This search targets a mean nearest-neighbour distance of 2.1331 Å (within 0.0070 Å) among 12 crystals of space group P-3m1 that contain carbon. I calculate candidates one by one with LDA in GPAW.

For guidance, the table below gives the known mean atomic mass of each candidate.

```
candidate	mean atomic mass (u)
SrAl2C2	33.1
Ti2Nb4C3	55.9
TiMoC2	42.0
Ta3SiC2	99.2
BaAl2C2	43.1
CaAl2C2	23.6
Zr5TaSi2C4	61.8
CrMoC2	43.0
TaV5Si2C4	45.0
BeAl2C2	17.4
MgAl2C2	20.5
TaAl5Si2C4	35.0
```

Among crystals of space group P-3m1 that contain carbon, a higher mean atomic mass has mostly gone with a larger mean nearest-neighbour distance in earlier results, and I rely on this to choose among the candidates.

The first candidate is TaV5Si2C4, for which I obtain 2.1104 Å. Since the value is too low, the next candidate should have a higher mean atomic mass. I take Zr5TaSi2C4 (61.8 u), which yields 2.3405 Å. Too high. A crystal with a lower mean atomic mass comes next, namely Ti2Nb4C3 at 55.9 u, which gives 2.1354 Å. I therefore take this crystal as the one I was looking for, since its result meets the target within the tolerance. In total I made three runs.